### Setting the maximum zone-centre phonon frequency without LO shift of HfSe2 (CdI2 type) by biaxial strain in the (0001) plane

Using VASP at the PBE+D3(BJ) level, we searched for the biaxial strain in the (0001) plane giving HfSe2 (CdI2 type) a maximum zone-centre phonon frequency without LO shift of 215.03 cm⁻¹, within 0.70 cm⁻¹. Only -1.5, -0.75, 0, +0.75 and +1.5 % can be used as settings for the runs.

Starting at 0 %, we obtain 219.10 cm⁻¹. The value is above the target. With only one point the direction is unclear, so a second run at +1.5 % was made, giving 211.45 cm⁻¹.

From the last two runs, a linear estimate gives roughly +0.80 %. The run at +0.75 %, the closest available, yields 215.32 cm⁻¹. That is within the tolerance of the target, so the search stops here.

Every run mentioned above appears in the table that follows, listed in order of calculation.

```
strain (%)	max. phonon at Γ, no LO shift (cm⁻¹)
0	219.10
1.5	211.45
0.75	215.32
```